Among 11 crystals of 5 elements, the search looks for a band gap of 5.11 eV, allowing 0.20 eV. Each candidate is calculated separately with HSE06@PBE in GPAW 26.7.0. All calculations start from structures relaxed earlier with PBEsol. For each candidate, the mean atomic mass is known in advance. The table lists it.

| candidate | mean atomic mass (u) |
|---|---|
| CsKInAgCl6 (F-43m) | 60.74 |
| AlGa2In2As2P3 (Cm) | 63.88 |
| BaSrZrSnO6 (P4mm) | 53.09 |
| ZrSiGeSnO8 (I-4) | 36.55 |
| ZrHfW2N4O4 (Cm) | 63.12 |
| Cs3RbIBrCl2 (P4/mmm) | 95.24 |
| CaH2CClO3 (C2/m) | 17.19 |
| Al6Ga4InBSb12 (Cm) | 84.48 |
| SrMgZrHfO6 (Pmm2) | 47.76 |
| Mg4Zr2SiGeN8 (P1) | 30.78 |
| Ga5InSb2AsP3 (Pm) | 72.90 |

The search is guided by earlier results for crystals of 5 elements, in which a higher mean atomic mass mostly came with a smaller band gap. For CsKInAgCl6, the first candidate, the band gap is 2.23 eV. Since the value is below the target, the search moves to a lower mean atomic mass. CaH2CClO3, at 17.19 u, yields 5.20 eV. With this result inside the tolerance, the crystal is identified and the search is complete after two runs.